The aim is to find the pressure that brings the volume per atom of BeS (zinc blende) to 13.16 Å³ within 0.07 Å³. We calculate this with PBEsol in GPAW. We compute this quantity only at 0, 3, 6, 9 and 12 GPa.

We start at 0 GPa and obtain 14.27 Å³. The value so far is too high. Since pressure lowers the volume per atom, the next run uses 6 GPa, which gives 13.50 Å³.

A straight line through the last two runs reaches the target at about 8.6 GPa. The nearest available setting, 9 GPa, gives 13.17 Å³. The result meets the tolerance, and no further runs are needed.